Goal: the strain along [001] under uniaxial stress that brings the mean nearest-neighbour distance of ReO3 (ReO3 type) to 1.886 Å, within 0.001 Å. Each run is a calculation with MACE-MPA-0 in MACE 0.3.16. For reference, the settings that can be run are -1, 0, +1 and +2 %. Values in between cannot be computed directly.

First run: at +2 %, the value is 1.903 Å.
So far the result is too high. It is known that stretching a crystal usually moves its atoms apart. That points to +1 % as the next setting, and it gives 1.899 Å.
The value changed the right way but not enough, so I go on to 0 %, which gives 1.895 Å.
The direction was right, the step too short. At −1 % the value is 1.886 Å.
With this result inside the tolerance, the search is complete after four runs.